For HfMoP2 (Imm2), the mean nearest-neighbour distance depends on the strain along [100] under uniaxial stress. The aim is a mean nearest-neighbour distance of 2.4977 Å, within 0.0007 Å. We calculate it with PBE in VASP. Runs are possible at -3.6, -2.4, -1.2 and 0 %, and at no other setting.

The first run, at 0 %, gives 2.5072 Å. The current value is too high. We recall that stretching a crystal usually moves its atoms apart. This points to -1.2 % as the next setting, and the calculation gives 2.5021 Å. Drawing a straight line through the last two points, we expect the target near -2.2 %. The run at -2.4 %, the nearest setting, gives 2.4975 Å. This lies within the tolerance of the target, so the search ends.